### Searching crystals of space group P6_3mc that contain carbon for a target formation energy

This entry looks for a formation energy of -0.360 eV/atom, to within 0.040 eV/atom, among 9 crystals of space group P6_3mc that contain carbon, calculating one candidate at a time with r2SCAN in VASP.

The table below collects the volume per atom of each candidate, known from previous calculations.

| candidate | volume per atom (Å³) |
|---|---|
| MoSiC2 | 11.64 |
| TaGaC2 | 13.56 |
| CuTeCN | 23.26 |
| TiRuCN | 10.66 |
| VGaC2 | 12.08 |
| GeSn3C2 | 19.83 |
| SiC | 10.32 |
| GePb3C2 | 22.82 |
| SnC | 16.09 |

Earlier results for crystals of space group P6_3mc that contain carbon show that those with a larger volume per atom mostly have a higher formation energy. This guides the choice among the candidates.

1. Starting with TaGaC2, the result is 0.142 eV/atom.
2. Too high. Next is SiC, which has a smaller volume per atom (10.32 Å³), giving -0.362 eV/atom.

Found it. This crystal meets the tolerance after two runs.